**Determination of the biaxial strain in the (10-10) plane at which ScGaInN3 (P3m1) attains a specified minimum direct gap**

A value of the biaxial strain in the (10-10) plane is sought for which ScGaInN3 (P3m1) has a minimum direct gap of 3.16 eV, within 0.01 eV. The minimum direct gap is calculated with HSE06 using VASP. The geometries used here had been relaxed with PBEsol. The available settings are restricted to -2.4, -1.6, -0.8 and 0 %.

The search is begun at 0 %, where 2.98 eV is found. The first run was made at an extreme of the available settings, and the value obtained was too low. Only the settings on one side therefore remain, and −0.8 % is taken next. It gives 3.05 eV. The last two runs, joined by a straight line, put the target at roughly −2.06 %. The run is made at −2.4 %, the nearest available setting, and gives 3.16 eV. The result agrees with the target, 3.16 eV, to within the tolerance. The search is therefore stopped.